Finding the share of Zr replaced by Sc that gives ZrRu (CsCl type) a chosen volume per atom

The question is what share of Zr replaced by Sc brings the volume per atom of ZrRu (CsCl type) to 16.10 Å³, give or take 0.05 Å³. It is settled by PBEsol calculations in Quantum ESPRESSO 7.5. No setting other than 0, 25, 50, 75 and 100 % can be run.

The search begins at 50 %, which gives 16.33 Å³.

Too high. The direction is not yet known, so a second run is made at 0 %. It gives 16.85 Å³.

On a linear estimate the target lies at about 72 %. The nearest setting that can be used is 75 %. It gives 16.07 Å³.

The result is within the tolerance. The search is complete after three runs.